GPAW calculations with r2SCAN guide the search. The target is an electron affinity of 2.848 eV for Ge (P6_3/mmc), within 0.040 eV. We vary the thickness of a hydrogen-capped film with (11-20) faces. The runs exist for 4, 6, 8 and 10 Å, and for no other settings.

The search starts at 10 Å, with a result of 3.264 eV. The first run used a setting at one end of the range and gave a value that is too high. Only settings on one side remain. The next run therefore uses 8 Å, which gives 3.080 eV. The last step goes the right way but not far enough. We move on to 6 Å. It gives 2.858 eV. This lies within the tolerance of the target, so the search ends.